## Finding the share of In replaced by Ga that gives InP (zinc blende) a chosen Debye temperature

Our task is to find the share of In replaced by Ga that brings the Debye temperature of InP (zinc blende) to 364.02 K, within 5.00 K. Each trial is a calculation with MACE-MPA-0, run in MACE. The available settings are limited to 0, 25, 50, 75 and 100 %. Other settings cannot be computed.

The search begins at 0 %, and this run gives 279.83 K.

The opening run, at one extreme of the settings, fell short of the target. Because of this, only settings on one side are left. We try 25 % next and obtain 301.83 K.

A straight line through the last two runs reaches the target at about 96 %. The nearest available setting is 100 %, which gives 386.54 K.

A linear estimate from the last two runs puts the target at about 80 %. The closest setting we can use is 75 %, and it gives 366.46 K.

This meets the target of 364.02 K within the tolerance. The search took four runs.